Goal of this workflow: among 13 films with (11-20) faces, find one whose electron affinity is within 0.1 eV of 3.0 eV. The candidates are calculated one at a time in VASP 6.6.1 at the HSE06 level. We started from structures that had been relaxed with LDA. Here is the band gap for each candidate, as found in earlier calculations.

```
candidate          crystal structure   film  band gap (eV)
InN(11-20)                  wurtzite  7.0 Å           1.31
AlInAsP(11-20)                   R3m  4.0 Å           2.59
Al2PN(11-20)                    P3m1  5.2 Å           2.36
AlB3As2P2(11-20)                 R3m  8.5 Å           1.11
CdHgSeS(11-20)                  P3m1  6.3 Å           2.44
Ge2SnTe2Se(11-20)               P3m1  4.1 Å           1.08
CaBe2As2(11-20)                P-3m1  9.5 Å           1.60
Si2Ge2SnC(11-20)                P3m1  3.8 Å           1.20
Li5Br2Cl3(11-20)                R-3m  5.4 Å           5.38
HgZnTe2(11-20)                   R3m  8.8 Å           1.90
AlGaPN(11-20)                   P3m1  8.6 Å           2.08
ScAlN2(11-20)                  P-6m2  5.2 Å           2.00
BaSrCuBrO2(11-20)                R3m  4.1 Å           2.88
```

Among films with (11-20) faces, a larger band gap has mostly gone with a smaller electron affinity in earlier results, and the search uses this to choose candidates.

1. Our first calculation is for CdHgSeS(11-20), with a result of 3.8 eV.
2. That is too high, so we move to a crystal with a larger band gap: AlInAsP(11-20), at 2.59 eV. It gives 3.4 eV.
3. We need to come down, so we try BaSrCuBrO2(11-20), whose band gap of 2.88 eV is larger. The calculation gives 1.3 eV.

Summary of the search: the results so far, together with the rule that steered it, place the wanted band gap between 2.59 eV and 2.88 eV. None of the candidates left untried falls within those bounds, so the search ends with no match. The closest value came from AlInAsP(11-20), at 3.4 eV.